So, for ZnCdO2 (P3m1), we're looking for the thickness of a film with (11-20) faces where the band gap comes out at 1.06 eV, within 0.02 eV. Each run is an r2SCAN calculation in VASP. Here the choice is fixed in advance: a run is possible at 5.1, 6.8, 8.4 and 10.1 Å and at no other setting.

Starting with 10.1 Å, the result is 0.97 eV. Look at where we started: an end of the range, and the value was already too low. Only one direction is left, so we go to 6.8 Å, which gives 1.21 eV. With the target somewhere between 6.8 Å and 10.1 Å, we pick 8.4 Å between them, and the result is 1.06 eV. So we are within the tolerance of the target and can stop here.

Now lining up the runs in the order they were made gives the following table.

| thickness (Å) | band gap (eV) |
|---|---|
| 10.1 | 0.97 |
| 6.8 | 1.21 |
| 8.4 | 1.06 |